Data for crystals that contain sulfur: locating a given minimum direct gap

Calculations with PBE+D3(BJ) in the unnamed plane-wave code are used to find, among 10 crystals that contain sulfur, one whose minimum direct gap is 0.291 eV within 0.060 eV. Candidates are taken one at a time.

Earlier calculations provide the volume per atom of every candidate, as listed in the following table.

```
candidate	structure	volume per atom (Å³)
BiSbS3	C2/m	24.62
Li3AlGa2S6	C2	18.60
Zr2Se3S	P3m1	23.69
AsPS3	P2_1/c	21.69
Sb2Te2S	R3m	28.48
MoS2	R3m	17.21
W2SeS3	Pmm2	18.05
WSeS	Cm	18.71
Zr3Hf2S10	C2/m	21.75
AlCuS2	R-3m	18.16
```

In earlier results for crystals that contain sulfur, a smaller minimum direct gap was mostly found where the volume per atom was larger. This relation, limited to crystals that contain sulfur, is used to select candidates.

The search starts with Zr3Hf2S10, which gives 0.833 eV. The value is too high. A crystal with a larger volume per atom is taken next, BiSbS3 (24.62 Å³), and gives 0.269 eV. This is the crystal sought, as its value is close enough to 0.291 eV.